The aim is a volume per atom of 10.80 Å³ for Zr3HfO8 (P-4m2), within 0.03 Å³, and the setting to vary is the biaxial strain in the (001) plane. Each run is a PBEsol calculation in Quantum ESPRESSO. For this question I work with the settings -1.5, -0.75, 0, +0.75 and +1.5 % only, because those are the ones at which a run can be done.

I begin at 0 %, which gives 11.04 Å³. I have a value that is too high. Because stretching a crystal usually gives it more volume, the next setting to try is -1.5 %, and it yields 10.79 Å³. That meets the target 10.80 Å³ within the tolerance, and I stop.